For GaCuSe2 (I-42d), I searched for the strain along [110] under uniaxial stress that sets its uniaxial stress to -0.4 GPa, within 0.1 GPa, using MACE-MPA-0 in MACE. The settings available to me were limited to -1, -0.5, +0.5 and +1 %.

My first run, at +0.5 %, gives 0.3 GPa.

So far the value was too high. It is well established that more stretching needs more tensile stress, so the next setting to try was -1 %, and it gave -0.7 GPa.

By a straight line through the last two points, the target should lie around -0.55 %. At -0.5 %, the nearest setting, the result is -0.4 GPa.

That is close enough to the target of -0.4 GPa, so the search ends after three runs.